### Target volume per atom in crystals that contain germanium: a candidate search

For 11 crystals that contain germanium, the aim is to find one with a volume per atom of 15.037 Å³ (tolerance 0.400 Å³). The volume per atom was obtained one candidate at a time, using PET-MAD-S 1.6 in UPET.

The known values of mean atomic mass for all candidates are given in the following table.

| candidate | structure | mean atomic mass (u) |
|---|---|---|
| MoSiGe | P3_212 | 65.55 |
| SiGeSn | P3m1 | 73.14 |
| LaPt2GeAs | Pmm2 | 135.32 |
| TiSiGe | Fdd2 | 49.53 |
| Zr2Si6Ge3C5 | P3m1 | 39.31 |
| Zr3GeO8 | I-42m | 39.52 |
| Si2Ge3Pb2C | Cmm2 | 87.56 |
| Ge2SnN4 | I-42d | 45.71 |
| Ge7SnC4 | Cm | 56.26 |
| CdGeN2 | P3m1 | 53.26 |
| IrRuGe2 | Pmn2_1 | 109.64 |

Since earlier results for crystals that contain germanium show that a larger volume per atom is mostly found together with a higher mean atomic mass, the candidates were chosen accordingly.

Ge7SnC4 was calculated first and gives 15.903 Å³.

As the result is above the target, TiSiGe was chosen next for its lower mean atomic mass (49.53 u). This gives 14.837 Å³.

This is therefore the crystal that was being looked for, with the target of 15.037 Å³ met within tolerance.